Which strain along [010] under uniaxial stress gives GaIn2Sb3 (Imm2) a mean nearest-neighbour distance of 2.7195 Å, to within 0.0005 Å? Calculations with PET-MAD-S 1.6 in UPET 0.3.1 are used to find out. Consider only -0.8, 0, +0.8 and +1.6 %, since runs at any other setting are not possible here.

A first calculation at +1.6 % gives 2.7232 Å. With the value too high, the next setting is chosen on the side indicated by the fact that stretching a crystal usually moves its atoms apart. This is +0.8 %, and the result is 2.7194 Å. The tolerance is satisfied, and the search is complete.